This section describes a search among 11 crystals of two elements for a density of 9.90 g/cm³, with a tolerance of 0.30 g/cm³. Calculations are performed with EAM in LAMMPS 22 Jul 2025, one candidate at a time.

The following table gives the known mean atomic mass of every candidate.

```json
[
  {"candidate": "Ti3Ag", "structure": "Imm2", "mean atomic mass (u)": 62.9},
  {"candidate": "Cu2Pd", "structure": "P-3m1", "mean atomic mass (u)": 77.8},
  {"candidate": "Au7Pd", "structure": "Cmmm", "mean atomic mass (u)": 185.7},
  {"candidate": "MgAl2", "structure": "P-3m1", "mean atomic mass (u)": 26.1},
  {"candidate": "W2Mo5", "structure": "R-3m", "mean atomic mass (u)": 121.1},
  {"candidate": "NiCu", "structure": "P-3m1", "mean atomic mass (u)": 61.1},
  {"candidate": "Ni4Pd", "structure": "Immm", "mean atomic mass (u)": 68.2},
  {"candidate": "AlCu", "structure": "Pmmn", "mean atomic mass (u)": 45.3},
  {"candidate": "Ta6Co7", "structure": "R-3m", "mean atomic mass (u)": 115.2},
  {"candidate": "Fe5W3", "structure": "Im-3m", "mean atomic mass (u)": 103.8},
  {"candidate": "NiPd", "structure": "NiAs type", "mean atomic mass (u)": 82.6}
]
```

For crystals of two elements, it is known from earlier results that a higher mean atomic mass is mostly accompanied by a higher density. This trend is used to select the next candidate. For Au7Pd, the first candidate, the calculated density is 18.47 g/cm³. A lower mean atomic mass is sought in the next candidate because the last result lies above the target. This leads to Fe5W3, with 103.8 u, which gives 13.27 g/cm³. A linear estimate from the last two results places the target near a mean atomic mass of 50.7 u. The closest remaining candidate is AlCu, at 45.3 u, which yields 5.72 g/cm³. From the last two results, a linear estimate points to a mean atomic mass of roughly 77.7 u. Among those left, Cu2Pd is closest with 77.8 u. It returns 9.87 g/cm³. The target is thereby met within the tolerance, and this crystal is taken as the one looked for.